# Target ionisation energy: candidates among films that contain arsenic

The aim is to find, among 11 films that contain arsenic, one with an ionisation energy of 4.652 eV to within 0.030 eV. Each candidate is calculated in turn with PBE in CP2K. Before these calculations, all structures were relaxed with a different method, PBEsol.

For each candidate, the band gap is known from earlier calculations and is shown below.

| candidate | crystal structure | film | band gap (eV) |
|---|---|---|---|
| Ca4SbAsO(100) | I4mm | 9.1 Å | 0.38 |
| GaInAsN(11-20) | P3m1 | 5.6 Å | 0.49 |
| Ga3SbAs2(100) | I-4m2 | 8.2 Å | 0.67 |
| Ga5As3P2(11-20) | R3m | 5.9 Å | 0.28 |
| Al2GaAsP2(010) | Imm2 | 17.6 Å | 0.96 |
| AlGa4As5(100) | Imm2 | 4.0 Å | 1.62 |
| Ga3Sb2As(11-20) | P3m1 | 8.5 Å | 0.69 |
| In3AsPN(11-20) | P3m1 | 8.0 Å | 0.68 |
| Ga5SbAs2P2(100) | Imm2 | 8.0 Å | 0.64 |
| Al2SbAs(11-20) | P3m1 | 8.4 Å | 1.33 |
| In5SbAs2P2(100) | I-4m2 | 4.3 Å | 1.12 |

The choice is guided by earlier results for films that contain arsenic: where the band gap is larger, the ionisation energy is mostly higher as well. The first candidate is In3AsPN(11-20), and its ionisation energy comes out as 5.159 eV. This is too high, so the next candidate has a smaller band gap: Ca4SbAsO(100), with 0.38 eV. It gives 2.781 eV. Linear estimate from the last two results: a band gap of about 0.62 eV. The nearest remaining candidate, Ga5SbAs2P2(100) at 0.64 eV, gives 4.647 eV. This is within the tolerance, so this crystal is the one sought.